Our aim is a crystal with a volume per atom of 25.416 Å³, within 0.500 Å³, among 11 crystals that contain selenium. We calculate candidates one after the other with SevenNet-l3i5+D3(BJ) in SevenNet.

Each candidate comes with a known mean atomic mass, listed below.

```
candidate           mean atomic mass (u)
GeSeS (P3m1)                          61
InCdAgSe3 (Cc)                        95
Ga4In4Se7S (P3m1)                     83
Bi2Sb4Te8Se (Cm)                     134
LaCuSeO (P4/nmm)                      74
Bi2Sb2Te2Se3S (Cm)                   119
GaIn3Se3S (P3m1)                      85
Bi2Sb2Te5Se (Pm)                     138
TiSe2 (Pca2_1)                        69
BiSb3Te3Se3 (Cm)                     119
Al2Ga5InSe8 (P3m1)                    72
```

For crystals that contain selenium, earlier results show that the volume per atom mostly rises with the mean atomic mass, with a higher mean atomic mass giving a larger volume per atom. This steers the search. The first candidate is GaIn3Se3S, and its volume per atom comes out at 27.689 Å³. To bring the value down, we take Al2Ga5InSe8, a crystal with a lower mean atomic mass of 72 u. The result is 25.232 Å³. This is the crystal in question, and the search ends after two runs.